**Volume per atom of Zn2TeS (P-4m2) as a function of biaxial strain in the (001) plane**

For Zn2TeS (P-4m2), the biaxial strain in the (001) plane is sought that gives a volume per atom of 23.772 Å³, with a tolerance of 0.020 Å³. All runs use Stillinger-Weber in LAMMPS. No setting other than -3, -2, -1 and 0 % can be used in the runs.

At 0 % the first result is 24.223 Å³. At this stage the result is too high, and stretching a crystal usually gives it more volume. Setting -2 % is therefore run next. It gives 23.910 Å³. Drawing a straight line through the two latest results puts the target near -2.9 %, so the next run is at -3 %. It gives 23.769 Å³. The result agrees with the target of 23.772 Å³ to within the tolerance, so the search is complete after three runs.